The question is at which pressure the minimum direct gap of RbLiTa2O6 (Fm-3m) equals 3.329 eV, to within 0.006 eV. It is answered by TASK calculations carried out in GPAW. Atomic positions and cell parameters were taken from a preceding PBEsol relaxation. Runs are available only at the following settings: 0, 2.5, 7.5 and 10 GPa.

First run: setting 0 GPa, result 3.209 eV.

The first run used a setting at one end of the available range and gave a value below the target. Only settings on one side remain. The next run uses 7.5 GPa and gives 3.299 eV.

A straight line through the last two runs reaches the target at about 10.0 GPa. The nearest available setting is 10 GPa, which gives 3.327 eV.

This meets the target within the tolerance, which concludes the search.